In this section, the pressure was sought at which the lattice parameter b of H4CSN2 (P2_1/c) reached 6.34 Å to within 0.03 Å. The runs were made with rVV10 in VASP 6.6.1. No settings other than 0, 2, 4 and 8 GPa could be used for the runs.

Starting at 0 GPa, the calculation gave 6.99 Å.

So far the result had been too high. It is known that pressure usually shortens the lattice parameters. The search therefore moved to 4 GPa, and this gave 6.60 Å.

A linear estimate from the last two runs placed the target near 6.7 GPa. The run was made at the nearest available setting, 8 GPa, and gave 6.33 Å.

This lay within the tolerance of the target, and the search ended there after three runs.